## Finding a crystal with a given density of states near the Fermi level among films that contain nickel

Below, 10 films that contain nickel are examined one at a time until one has a density of states near the Fermi level within 0.1 states/eV per atom of 0.4 states/eV per atom. Each density of states near the Fermi level is calculated with PBE in the unnamed plane-wave code. For each candidate, the mean nearest-neighbour distance from earlier calculations is as follows.

```
candidate         crystal structure                    film  mean nearest-neighbour distance (Å)
TiNiGe2(110)                 Pmn2_1                   9.8 Å                                2.446
FeNi3(100)                     Pmmn                   6.1 Å                                2.463
Co2Ni(110)                        –  8 Å, Ni at the surface                                2.415
Ni2Pd(11-20)                  P-3m1                   5.3 Å                                2.437
Ti3Co2NiSi3(110)               Amm2                   7.0 Å                                2.323
NiPd5(10-10)                  P-3m1                   9.6 Å                                2.637
Co4NiRh2(100)                  Imm2                   3.9 Å                                2.394
Ni3PdSi4(010)                P2_1/m                   5.1 Å                                2.267
CoNiSi3Ge(11-20)                  –  8 Å, Co at the surface                                2.342
CoNiSi2(110)                   Pmm2                   8.7 Å                                2.309
```

For films that contain nickel, earlier results suggest that a larger mean nearest-neighbour distance usually comes with a higher density of states near the Fermi level, and the search follows this.

First we calculate FeNi3(100), which gives 1.2 states/eV per atom. Since the result exceeds the target, the next choice is CoNiSi2(110), whose mean nearest-neighbour distance of 2.309 Å is smaller. It yields 0.6 states/eV per atom. The result lies above the target, so the search moves to a smaller mean nearest-neighbour distance. Ni3PdSi4(010), at 2.267 Å, gives 0.5 states/eV per atom. So this is the crystal that was looked for, and no further candidates need to be checked.